## Candidates from films that contain selenium for a given ionisation energy

Target: an ionisation energy of 4.80 eV, within 0.07 eV, for one of 12 films that contain selenium. Calculations are done one at a time with PBE in GPAW. Before these calculations, all structures had been relaxed using r2SCAN.

Known band gap values for the candidates, from earlier calculations:

```json
[
  {"candidate": "SnSe(001)", "crystal structure": "rock salt", "film": "9.0 Å", "band gap (eV)": 0.30},
  {"candidate": "Pb2SeS(11-20)", "crystal structure": "R-3m", "film": "8.6 Å", "band gap (eV)": 1.21},
  {"candidate": "TlSe(101)", "crystal structure": "I4/mcm", "film": "8.1 Å", "band gap (eV)": 0.93},
  {"candidate": "Zn2TeSe(11-20)", "crystal structure": "R3m", "film": "8.3 Å", "band gap (eV)": 1.75},
  {"candidate": "SnSeS(110)", "crystal structure": "Imma", "film": "10.6 Å", "band gap (eV)": 0.62},
  {"candidate": "SnPb2Te2Se(100)", "crystal structure": "Imm2", "film": "8.9 Å", "band gap (eV)": 0.54},
  {"candidate": "MgCdSeS(11-20)", "crystal structure": "P3m1", "film": "6.3 Å", "band gap (eV)": 2.43},
  {"candidate": "MgSe(001)", "crystal structure": "rock salt", "film": "5.4 Å", "band gap (eV)": 2.38},
  {"candidate": "SnPbTeSe(100)", "crystal structure": "P4/nmm", "film": "4.4 Å", "band gap (eV)": 1.09},
  {"candidate": "MgZn2Se3(010)", "crystal structure": "Imm2", "film": "18.3 Å", "band gap (eV)": 1.93},
  {"candidate": "MgCd2Te2Se(010)", "crystal structure": "Cm", "film": "11.2 Å", "band gap (eV)": 1.68},
  {"candidate": "PbSe(110)", "crystal structure": "rock salt", "film": "8.8 Å", "band gap (eV)": 1.10}
]
```

Among films that contain selenium, a larger band gap mostly goes with a higher ionisation energy, according to earlier results. The choice follows this.

Beginning with MgCd2Te2Se(010) gives 5.58 eV.

The result is above target. Next comes TlSe(101), whose band gap is smaller at 0.93 eV, and it gives 4.85 eV.

This crystal fits the target, and the search ends after two runs.